**Share of La replaced by Y needed for a given band gap of La2O3 (P-3m1)**

This search looks for the share of La replaced by Y at which La2O3 (P-3m1) has a band gap of 3.770 eV, within 0.020 eV. Each run uses PBEsol in VASP 6.6.1. Runs are available only at 0, 25, 50, 75 and 100 %.

The search starts at 75 %. The result is 3.998 eV. The result is too high. To learn the direction, a second run is made at 50 %. It gives 3.912 eV. From a straight line through the last two runs, the target lies at about 9 %. At 0 %, the nearest setting, the result is 3.779 eV. This is within the tolerance of the target, so the search stops.